# Finding the thickness of a film with (110) faces that gives NaCl (rock salt) the wanted electron affinity

The question is at which thickness of a film with (110) faces the electron affinity of NaCl (rock salt) reaches 1.901 eV, within 0.004 eV. I answered it with PBEsol calculations in Quantum ESPRESSO. Keep in mind that runs are only possible at 4, 7.9, 11.9 and 15.8 Å, so the answer has to be one of those settings.

The first run, at 15.8 Å, gives 1.866 eV. Since the first run used an extreme setting and its value was too low, the search can only move one way from there. The next run, with 11.9 Å, gave 1.903 eV. That's within the tolerance, so the search is done.